Calculations with r2SCAN in VASP are made one candidate at a time, to find which of 11 crystals of four elements has a density of 3.23 g/cm³, within 0.30 g/cm³.

The mean atomic mass of every candidate is already known and is listed below.

| candidate | mean atomic mass (u) |
|---|---|
| Al3CuAs2Se2 (P-4m2) | 56.5 |
| Zn2Sn2TeSe3 (P4/mmm) | 91.6 |
| NaSrInHg (P4/mmm) | 106.5 |
| InCuAu2Sb (P3m1) | 138.8 |
| Na3LiZn2S4 (Imm2) | 33.5 |
| Hf8Al4CN3 (P-3m1) | 99.4 |
| K2ScAuCl6 (Fm-3m) | 53.3 |
| YNbCoAu (Amm2) | 109.4 |
| ZrSnPb2O6 (Pmm2) | 72.0 |
| Cs2HfPCl (P-6m2) | 102.1 |
| AgSbTeSe (R3m) | 109.1 |

Among crystals of four elements, a higher mean atomic mass has mostly gone together with a higher density in earlier results, and that pattern guides the search. Starting with ZrSnPb2O6, the calculation gives 8.40 g/cm³. Too high, then. Next is Na3LiZn2S4, whose mean atomic mass of 33.5 u is lower, and it yields 2.83 g/cm³. Since the value is below the target, K2ScAuCl6 follows, its mean atomic mass of 53.3 u being higher. It returns 3.21 g/cm³. This is the crystal the search was looking for, found after three runs.